Which of 10 crystals that contain sulfur has an effective hole mass of 0.411 mₑ, within 0.010 mₑ? Candidates are calculated one by one with GLLB-SC in GPAW. These calculations used structures already relaxed with r2SCAN.

Earlier calculations give the minimum direct gap of each candidate:

| candidate | minimum direct gap (eV) |
|---|---|
| Zn3CdSeS3 (P3m1) | 2.51 |
| MgSnPbS3 (P3m1) | 1.08 |
| Ga2HgS4 (Ama2) | 1.71 |
| ZnCd3SeS3 (Pm) | 2.30 |
| Zn8Se3S5 (P3m1) | 2.60 |
| BeCd5SeS5 (Cm) | 2.43 |
| Cd6Te3Se2S (P3m1) | 0.67 |
| ZnHgSeS (P3m1) | 0.95 |
| MgS (rock salt) | 6.29 |
| ZnBe5Cd3Hg3S12 (P31m) | 1.85 |

Earlier results for crystals that contain sulfur show that a larger minimum direct gap mostly goes with a larger effective hole mass. This guides the choice.

1. The first candidate is ZnHgSeS. Its effective hole mass comes out as 0.210 mₑ.
2. Too low. A crystal with a larger minimum direct gap comes next: Zn8Se3S5, at 2.60 eV. It gives 0.459 mₑ.
3. A straight line through the last two results puts the target at a minimum direct gap of about 2.28 eV. Closest among those left is ZnCd3SeS3 (2.30 eV), which gives 0.384 mₑ.
4. The last result is below the target, so the search moves to a larger minimum direct gap. Zn3CdSeS3, with 2.51 eV, gives 0.410 mₑ.

That matches 0.411 mₑ within the tolerance, so this is the crystal.